Finding the biaxial strain in the (001) plane that gives Pt5Mo (Cm) a set volume per atom

We calculate the volume per atom of Pt5Mo (Cm) with LDA in VASP at several values of the biaxial strain in the (001) plane until it equals 15.12 Å³ within 0.02 Å³. The calculations can be run at 0, +1, +2 and +3 % and at no other setting.

A first run at +1 % yields 14.99 Å³. Value too low. Since stretching a crystal usually gives it more volume, next: +3 %, giving 15.21 Å³.

A linear estimate puts the target at about +2.2 %, so +2 % is next and gives 15.11 Å³. This lies within the tolerance. Done after three runs.

In order, the runs were as follows.

| strain (%) | volume per atom (Å³) |
|---|---|
| 1 | 14.99 |
| 3 | 15.21 |
| 2 | 15.11 |